At which biaxial strain in the (001) plane does the volume per atom of GaInSbAs (Pmm2) reach 27.985 Å³, within 0.080 Å³? PBEsol calculations in VASP answer this. The set of possible settings consists of -3, -1.5, 0, +1.5 and +3 % and nothing in between.

At 0 %, the first calculation yields 28.393 Å³. We know that stretching a crystal usually gives it more volume. With the current value too high, this points to -3 %, which yields 27.505 Å³.

The last two runs, joined by a straight line, reach the target near -1.4 %. The run at -1.5 %, the nearest setting, returns 27.959 Å³. That is close enough to the target 27.985 Å³, and the search ends. It takes three runs in total.

Here are all the runs from the steps above, listed in the order in which they run.

| strain (%) | volume per atom (Å³) |
|---|---|
| 0 | 28.393 |
| -3 | 27.505 |
| -1.5 | 27.959 |